The question addressed here is at which pressure the density of Pt4SiGe (C2/m) reaches 14.99 g/cm³, within 0.02 g/cm³. It is answered by PET-OMat-S calculations in UPET. Runs can be performed at 0, 1.5, 3 and 6 GPa and at no other settings.

Starting at 0 GPa, the calculation returns 14.86 g/cm³. The current value is too low. It is known that pressure raises the density. The search therefore moves to 3 GPa, which yields 15.09 g/cm³.

From a linear estimate based on the last two runs, the target lies at about 1.7 GPa. The next run is therefore made at 1.5 GPa, the nearest available setting, and gives 14.98 g/cm³. With this result inside the tolerance, the search ends.